### Finding the biaxial strain in the (0001) plane at which SiSn3O8 (R-3) reaches a chosen band gap

This part asks at which biaxial strain in the (0001) plane the band gap of SiSn3O8 (R-3) comes to 1.09 eV, with a tolerance of 0.02 eV. To answer this, calculations were run with vdW-DF2 in SIESTA. Before these calculations, the crystal structures were relaxed with PBEsol, which is another method. No settings other than 0, +0.8, +1.6 and +2.4 % can be used in the calculations.

The first run, at 0 %, gives 1.20 eV. Since the first result was too high and it came from the setting at the very end of the range, the search had to move in the only direction left. This led to +1.6 %, which gave 0.97 eV. A straight line through the last two runs reaches the target at about +0.77 %. The nearest setting available is +0.8 %, which gives 1.08 eV. Since this lies within the tolerance, no further runs are needed.